**NiPt3Si4 (Pmc2_1): the in-plane stress as a function of the biaxial strain in the (001) plane**

For NiPt3Si4 (Pmc2_1), the in-plane stress is to be brought to -1.54 GPa, within 0.30 GPa, by varying the biaxial strain in the (001) plane. Calculations with SevenNet-l3i5 in SevenNet supply the values. Results can be obtained at -1.5, -0.75, +0.75 and +1.5 %, but not at intermediate settings.

Starting at +1.5 %, the calculation returns 2.94 GPa. So far the result is too high. It is known that more stretching needs more tensile stress. The search therefore moves to -0.75 %, which gives -1.45 GPa. The result of -1.45 GPa at -0.75 % lies within the tolerance. The search ends after two runs.